This entry documents a search among 10 crystals of two elements for a mean nearest-neighbour distance of 3.081 Å (tolerance 0.040 Å), evaluating candidates individually with PW91 in VASP. The following table gives the known mean atomic mass for all candidates.

| candidate | mean atomic mass (u) |
|---|---|
| Zr3Sn (Fm-3m) | 98.1 |
| SnS2 (fluorite) | 60.9 |
| NbGa3 (I4/mmm) | 75.5 |
| SrTe (rock salt) | 107.6 |
| Fe7W (Im-3m) | 71.8 |
| CaTe (rock salt) | 83.8 |
| AlNi (Pnma) | 42.8 |
| SrI2 (fluorite) | 113.8 |
| BaTe (rock salt) | 132.5 |
| SnSb (rock salt) | 120.2 |

The choice of candidate is guided by earlier results for crystals of two elements: where the mean atomic mass is higher, the mean nearest-neighbour distance is mostly larger as well. The search starts with Fe7W, which gives 2.494 Å. This result is too low. A crystal with a higher mean atomic mass is therefore next. This is SrI2, with a mean atomic mass of 113.8 u. It gives 3.491 Å. A straight line through the last two results puts the target at a mean atomic mass of about 96.5 u. Of the remaining candidates, Zr3Sn comes nearest (98.1 u) and gives 3.069 Å. The result is close enough to 3.081 Å, so this is the crystal that was looked for. The search took three runs.